# Worked exercise: searching crystals that contain titanium for a given density

Calculations with MACE-MPA-0 in MACE, one candidate at a time, are used to find which of 9 crystals that contain titanium has a density of 5.76 g/cm³, within 0.09 g/cm³.

The mean atomic mass is already known for every candidate, as listed below.

```
candidate   structure  mean atomic mass (u)
TiNb2SiC4        P3m1                  38.7
K2TiO3           Immm                  29.0
HfTi2GeO8          P2                  39.6
La3Ti2N3O4       Immm                  51.5
TiSnPb2O6        Amm2                  67.7
La2Ti2O7        Fd-3m                  44.1
Sr2ZrTiO6      P4/mmm                  41.0
SrCaHfTiO6      F-43m                  45.0
TiSi3O8          Pmm2                  21.7
```

For crystals that contain titanium, earlier results suggest that the density tends to be higher when the mean atomic mass is higher. We let this guide the search. For the first candidate, TiSi3O8, we obtain a density of 4.14 g/cm³. We are below the target, so we move to TiNb2SiC4, with a higher mean atomic mass of 38.7 u. Its result is 4.96 g/cm³. A straight line through the last two results puts the target at a mean atomic mass of about 55.3 u. Of the remaining crystals, La3Ti2N3O4 comes nearest (51.5 u), and it gives 6.37 g/cm³. The linear estimate from the last two results is a mean atomic mass of about 46.0 u. We take SrCaHfTiO6, whose mean atomic mass of 45.0 u is nearest, and obtain 5.76 g/cm³. This crystal meets the requirement, and we stop here after four runs.